This section records a search among 15 films that contain zinc for one with a band gap of 1.14 eV, within 0.09 eV. Each candidate was calculated in turn with PBE in the unnamed plane-wave code. For each candidate, the mean nearest-neighbour distance is already known from earlier calculations. I collect these values in the following table.

| candidate | crystal structure | film | mean nearest-neighbour distance (Å) |
|---|---|---|---|
| ZnCd3Se2S2(010) | Cm | 6.3 Å | 2.455 |
| MgZnO2(11-20) | P3m1 | 4.9 Å | 1.922 |
| ZnPd(101) | P4/mmm | 4.4 Å | 2.621 |
| MgZn3O4(11-20) | P3m1 | 4.9 Å | 1.916 |
| Mg3Zn4Cd2O9(010) | – | 15 Å, Cd at the surface | 1.997 |
| ZnSiO3(100) | C2/m | 14.9 Å | 1.797 |
| LaZnNiSi(100) | Cmmm | 10.4 Å | 2.551 |
| ZnHgPd2(101) | – | 9 Å, Hg at the surface | 2.642 |
| ZnCdHgTe3(010) | Imm2 | 11.4 Å | 2.744 |
| ZnO(10-10) | wurtzite | 8.5 Å | 1.922 |
| Zn3CdS4(11-20) | P3m1 | 9.8 Å | 2.337 |
| MgZnCdO3(11-20) | P3m1 | 4.7 Å | 1.941 |
| ZnCu2PbS4(100) | I-4 | 13.9 Å | 2.311 |
| ZnSiN2(11-20) | P3m1 | 7.7 Å | 1.773 |
| MgZn3CdHgO6(10-10) | – | 10 Å, Hg at the surface | 1.973 |

I relied on a trend seen in earlier results for films that contain zinc: where the mean nearest-neighbour distance is larger, the band gap mostly falls.

1. My first calculation was for ZnHgPd2(101). The result is 0.00 eV.
2. Since the result is too low, the next candidate has a smaller mean nearest-neighbour distance. I chose Mg3Zn4Cd2O9(010) (1.997 Å), which gives 0.92 eV.
3. A straight line through the last two results puts the target at a mean nearest-neighbour distance of about 1.843 Å. Of the remaining candidates, ZnSiO3(100) comes nearest, at 1.797 Å. It gives 1.41 eV.
4. A straight line through the last two results puts the target at a mean nearest-neighbour distance of about 1.907 Å. Of the remaining candidates, MgZn3O4(11-20) comes closest (1.916 Å), and it gives 1.87 eV.
5. Here the result for MgZn3O4(11-20) went against the rule of thumb, away from the target. Since the mean nearest-neighbour distance does not settle it, the search continues. Since the result is too high, the next candidate has a larger mean nearest-neighbour distance. I chose MgZnCdO3(11-20) (1.941 Å), which gives 1.14 eV.

This crystal is the one I was looking for.